The aim was to find which of 11 crystals of three elements had a mean nearest-neighbour distance of 2.8645 Å, within 0.0400 Å. The mean nearest-neighbour distance was calculated with PET-OMat-S in UPET 0.3.1 for one candidate at a time. The following table gives the mean atomic mass of each candidate, which was known before the search began.

\begin{tabular}{lrr}
\hline
candidate & structure & mean atomic mass (u) \\
\hline
Sc5Al2N7 & R-3m & 26.91 \\
MnZnO3 & I4/mcm & 33.66 \\
Pt3IrSi4 & Pm & 111.22 \\
TaNbP2 & P1 & 83.95 \\
TiNbN2 & P-3m1 & 42.20 \\
CdPb2As2 & Cmc2\_1 & 135.33 \\
TiAl2Co & Pmn2\_1 & 40.19 \\
Ga3SbN2 & I-4m2 & 59.82 \\
HfZnN2 & I4\_1/amd & 67.97 \\
MgAlB4 & Immm & 15.75 \\
LiBiSe2 & R-3m & 93.47 \\
\hline
\end{tabular}

In earlier results for crystals of three elements, crystals whose mean atomic mass was higher mostly also had a larger mean nearest-neighbour distance. Candidates were chosen with this in mind.

The first candidate was MgAlB4, whose mean nearest-neighbour distance came out as 1.9760 Å.

To raise the result, a candidate with a higher mean atomic mass was selected, namely Pt3IrSi4 (111.22 u). It gave 2.4222 Å.

As the value fell short of the target, the next candidate was CdPb2As2, whose mean atomic mass was higher at 135.33 u. The result was 2.8642 Å.

The value agreed with the target of 2.8645 Å, so this crystal was taken as the one sought.